The aim is the biaxial strain in the (0001) plane at which the volume per atom of Cd2GeSnO6 (R3) comes to 12.74 Å³, within 0.02 Å³. The runs use MACE-MPA-0 in MACE. Only the settings 0, +0.8, +1.6 and +2.4 % can be computed.

At +1.6 %, the first run yields 12.92 Å³.

It is known that stretching a crystal usually gives it more volume. The value so far is too high, so the search continues with +0.8 %, which yields 12.81 Å³.

The linear estimate from the last two runs is about +0.29 %. The closest setting available is 0 %, which gives 12.69 Å³.

Between 0 % and +0.8 % the result crosses 12.74 Å³, yet neither setting falls within tolerance. The nearer of the two is 0 %, giving 12.69 Å³. Interpolating linearly between them gives about +0.33 % for the target.